## Locating the biaxial strain in the (0001) plane that yields a desired band gap for WMo3S8 (P-6m2)

This section locates the biaxial strain in the (0001) plane at which the calculated band gap of WMo3S8 (P-6m2) equals 0.807 eV, within 0.009 eV. All runs use PBE+D3(BJ) in VASP. Calculations are available only at -2, -1, 0, +1 and +2 %.

We start at 0 % and obtain 0.780 eV. Too low, but a single point leaves the direction open, so a second run follows at +2 %. It yields 0.630 eV. The last step went the wrong way, so -1 %, on the other side, is next. It gives 0.803 eV. The result is close enough to the target of 0.807 eV, so no further runs are needed.